# Search over biaxial strain in the (0001) plane for a chosen strain normal to the plane of SiC (R3m)

The question here is which biaxial strain in the (0001) plane brings the strain normal to the plane of SiC (R3m) to -0.19 %, within 0.03 %. I ran PET-MAD-S 1.6 in UPET to find it. The available runs cover -1.6, -0.8, +0.8 and +1.6 % and nothing in between.

Starting at +1.6 %, I obtain -0.32 %. At this point the value was too low, and it is known that a crystal that is stretched in a plane usually gets thinner across it. Following that, I tried +0.8 %, which gave -0.17 %.

This lies close enough to the target of -0.19 %, and I stopped after two runs. Between the runs, the interpolated setting for exactly -0.19 % is about +0.907 %.